# The maximum zone-centre phonon frequency without LO shift of crystals that contain platinum: a screening for a specified value

From a set of 13 crystals that contain platinum, a crystal with a maximum zone-centre phonon frequency without LO shift of 304.7 cm⁻¹, within 7.0 cm⁻¹, is to be found. For this, PBE+D3(BJ) calculations in the unnamed plane-wave code are carried out on one candidate after another. The table below lists the mean nearest-neighbour distance of each candidate, as obtained in earlier calculations.

| candidate | structure | mean nearest-neighbour distance (Å) |
|---|---|---|
| TiPtSe2S2 | Pm | 2.4164 |
| HfPt2S6 | C2/m | 2.4172 |
| ZrPtSe4 | P2/m | 2.5823 |
| ZrPtSe2S2 | P2/m | 2.4972 |
| HfPtTe4 | P2/m | 2.7707 |
| PtSnTe4 | C2/m | 2.7720 |
| PtPb2 | P-3m1 | 2.7963 |
| ZrPtS4 | P2/m | 2.4510 |
| PtSnSeS3 | P3m1 | 2.5118 |
| NbPtS4 | P2/m | 2.4246 |
| PtSnSe2S2 | Pm | 2.4832 |
| PtP2 | P-3m1 | 2.4214 |
| HfPt3Se8 | C2/m | 2.5394 |

In earlier results for crystals that contain platinum, the mean nearest-neighbour distances and maximum zone-centre phonon frequencies without LO shift mostly move in opposite directions: a larger mean nearest-neighbour distance goes with a lower maximum zone-centre phonon frequency without LO shift. The search draws on this.

For PtPb2, the first candidate, the result is 115.8 cm⁻¹. Because the result lies below the target, the choice falls on a crystal with a smaller mean nearest-neighbour distance, namely PtSnSe2S2 (2.4832 Å). The calculated value is 306.9 cm⁻¹. This crystal is therefore the one sought, and the search ends here.